We search 13 crystals that contain yttrium for one with a density of 6.89 g/cm³, within 0.10 g/cm³. One candidate at a time is calculated with MACE-MPA-0 in MACE 0.3.16. The mean atomic mass is known for all candidates and is given below.

```
candidate   structure  mean atomic mass (u)
YSc4GaN6         P4mm                 35.21
YInN2            C2/m                 57.94
YTaSi2O8        I-4m2                 37.83
Y2HfTiO7         C2/m                 46.92
YSc3Al2N6          C2                 30.15
YNbSiGeO8       I-4m2                 34.21
YAlIn2N4         Pmm2                 50.19
La2YAlO6         C2/m                 48.97
YScO3            Pmm2                 36.37
YMgAg           P-62m                 73.69
CaYAgGe          C2/m                 77.37
Y4Hf3SnO14       R-3m                 56.08
KYO2             R-3m                 40.00
```

The choice is guided by earlier results for crystals that contain yttrium. In these, the crystals with a higher mean atomic mass mostly also have a higher density.

The first calculation is for YNbSiGeO8 and gives 4.75 g/cm³. Too low. Following the rule of thumb, we pick YInN2, with a higher mean atomic mass of 57.94 u. The result is 6.88 g/cm³. This result is within the tolerance, so this is the crystal being sought.